This search finds the share of Ga replaced by Al that brings the refractive index of GaN (wurtzite) to 2.359, with a tolerance of 0.020. All runs were done with PBEsol in the unnamed plane-wave code. Keep in mind that the calculations are available at 0, 33.3, 66.7, 83.3 and 100 % and at no other settings.

At 33.3 %, the result is 2.320. That is too low, and a single run does not tell us which way to move. A second run at 0 % gives 2.430. The target of 2.359 is bracketed by 0 % and 33.3 %, two neighbouring settings, and no available setting hits it within the tolerance. We report 33.3 % as the closest, at 2.320. Drawing a straight line between the two results gives a crossing at about 21 %.